We have 11 crystals of space group Pmm2 and want one with a band gap of 3.532 eV, allowing 0.100 eV. Calculations with HSE06@PBE in GPAW are made for one candidate at a time. The atomic positions and cell shapes come from an earlier relaxation with PBE.

For every candidate the mean atomic mass is known beforehand, and we list it below.

| candidate | mean atomic mass (u) |
|---|---|
| ZrHf3S8 | 73.60 |
| Ta2O5 | 63.13 |
| Zn3HgSe2S2 | 77.35 |
| ZnCd2TeSeS | 88.14 |
| SrCaZr2O6 | 40.61 |
| ZrSnPb2O6 | 72.03 |
| LaTaPb2O6 | 83.03 |
| KNaTaNbO6 | 43.19 |
| Al4Sb2AsP | 57.17 |
| Ga6AsP5 | 54.01 |
| ZnCd3Se2S2 | 78.08 |

A useful guide comes from earlier results for crystals of space group Pmm2. Those with a higher mean atomic mass mostly have a smaller band gap, so we pick candidates with this in mind. Our first candidate, ZnCd2TeSeS, has a band gap of 1.185 eV. Too low, then, and so the next candidate should have a lower mean atomic mass. We take Al4Sb2AsP (57.17 u) and find 1.244 eV. Since we are below the target, we choose a crystal with a lower mean atomic mass. SrCaZr2O6, at 40.61 u, gives 5.271 eV. The last two results, joined by a straight line, reach the target at a mean atomic mass of roughly 47.76 u. KNaTaNbO6, with 43.19 u, is the nearest candidate left, and its result is 3.728 eV. The value lies above the target. Moving to a higher mean atomic mass, we calculate Ga6AsP5, whose mean atomic mass is 54.01 u, and get 2.084 eV. With five runs completed, the search has found nothing, and it is worth seeing why it stops. The rule guiding the search, applied to the results so far, calls for a mean atomic mass between 43.19 u and 54.01 u when aiming at 3.532 eV. No untried candidate falls between those values. The closest we came was 3.728 eV, for KNaTaNbO6.